**Finding the share of Li replaced by Na that gives LiF (rock salt) a set band gap**

At which share of Li replaced by Na does the band gap of LiF (rock salt) come to 12.888 eV, within 0.300 eV? We find out with G0W0@PBEsol in VASP. PBEsol provides the relaxed structures. The calculations here start from them. Our data set gives results at 0, 25, 75 and 100 % only.

At 0 % the calculation gives 13.582 eV. The first run used a setting at one end of the range and gave a value that is too high. Only settings on one side remain. The next run therefore uses 75 %, which gives 11.048 eV.

Fit a straight line to the last two points. It predicts the target at about 21 %. At 25 %, the nearest setting, we obtain 12.245 eV. The search ends without a match. Results for 0 % and 25 % bracket the target of 12.888 eV, but both miss the tolerance. We report 25 % as the closest, at 12.245 eV. Linear interpolation puts the target near 13 %.